Finding a crystal with a chosen band gap among crystals that contain oxygen

Out of 9 crystals that contain oxygen, the goal is one with a band gap of 1.26 eV, within 0.10 eV. Candidates are calculated one after another with PBE in VASP. The formation energy of every candidate is available from previous calculations, listed below.

```
candidate     structure  formation energy (eV/atom)
Tl6SbPO6             Cm                      −0.988
TaNO               C2/m                      −1.918
MgZn7O8             R3m                      −1.583
ZrTiPb2O6           R3m                      −2.406
Li8WO6              R-3                      −1.836
CeO2             rutile                      −3.352
Zn5CoO6              Cm                      −1.299
AlGaIn2Cd2O8       C2/m                      −1.721
TiGeO4           P6_3mc                      −2.326
```

What helps in picking candidates is that, for crystals that contain oxygen, earlier results mostly pair a higher formation energy with a smaller band gap.

1. The first candidate is ZrTiPb2O6, and its band gap comes out at 2.67 eV.
2. We are above the target, so I chose AlGaIn2Cd2O8, which has a higher formation energy (−1.721 eV/atom). The calculation gives 1.19 eV.

So this crystal is the one, found after two runs.